To find the biaxial strain in the (0001) plane at which the mean nearest-neighbour distance of C (P6_3/mmc) is 1.446 Å, within 0.002 Å, I ran a series of calculations with GFN1-xTB in tblite. Bear in mind that the calculations can be set up at -1, 0, +1 and +2 % and at no other settings.

The first run, at 0 %, gave 1.419 Å. The value so far was too low, and since stretching a crystal usually moves its atoms apart, the next setting had to lie on the side that corrects this. I chose +1 %, which gave 1.433 Å. A straight line through the last two runs reaches the target at about +1.9 %, and the nearest setting available is +2 %, which gave 1.447 Å. Since this lies within the tolerance, the search was complete after three runs.